**Which of the crystals of space group P4/mmm meets the maximum zone-centre phonon frequency without LO shift requirement**

Goal: pick, from 9 crystals of space group P4/mmm, a crystal with a maximum zone-centre phonon frequency without LO shift of 309 cm⁻¹ within 20 cm⁻¹. The maximum zone-centre phonon frequency without LO shift comes from PBEsol runs in VASP, one candidate at a time.

Earlier calculations give the mean nearest-neighbour distance of each candidate, as listed below.

```
candidate  mean nearest-neighbour distance (Å)
Al3Co                                   2.5225
SrLi2CdH6                               1.9294
MgGeTeSe                                2.8384
K2NbSbO6                                2.1517
ScTaSn2O6                               2.1285
Co2PtSi3                                2.4379
CuMo                                    2.5628
Rb2BaZnF6                               2.3530
Hg4TeSe2S                               2.7258
```

Earlier results show a trend within crystals of space group P4/mmm. A larger mean nearest-neighbour distance mostly comes with a lower maximum zone-centre phonon frequency without LO shift, which points to the next candidate.

1. The first candidate is CuMo, with a maximum zone-centre phonon frequency without LO shift of 257 cm⁻¹.
2. Below target. Next comes Al3Co, with a smaller mean nearest-neighbour distance (2.5225 Å), and the result is 319 cm⁻¹.

This crystal satisfies the target of 309 cm⁻¹ within the tolerance, and the search closes after two runs.